Which of 11 crystals that contain platinum has a bulk modulus of 180.2 GPa, within 8.0 GPa? The bulk modulus is calculated with PET-MAD-S 1.6 in UPET, one candidate at a time. Earlier calculations give the formation energy for each candidate, as listed below.

| candidate | formation energy (eV/atom) |
|---|---|
| CsRbPtI6 (F-43m) | −1.109 |
| Ti4PdPt3Ge4 (P-43m) | −0.884 |
| Ti4PdPt3Si4 (P-43m) | −0.942 |
| Ga2Pt6Ge (P-6) | −0.463 |
| Rb4TiPtF12 (P-3m1) | −2.992 |
| GaPt3 (Cu3Au type) | −0.466 |
| Pt2SiGe (P2_1/m) | −0.579 |
| Ti4PdPt3Sn4 (P-43m) | −0.849 |
| AgPtW3Mo3 (Pmmm) | 0.324 |
| PtGe4Te3Se2 (Cm) | −0.091 |
| Pt3Ru7 (Amm2) | 0.039 |

In crystals that contain platinum, as earlier results show, the bulk modulus mostly rises with the formation energy: a higher formation energy goes with a higher bulk modulus. This guides the search. First comes Pt3Ru7, with a bulk modulus of 284.0 GPa. The result is above the target. A crystal with a lower formation energy is next, Ti4PdPt3Si4 at −0.942 eV/atom, and it gives 175.2 GPa. This crystal is the one that was looked for, and the search ends after two runs.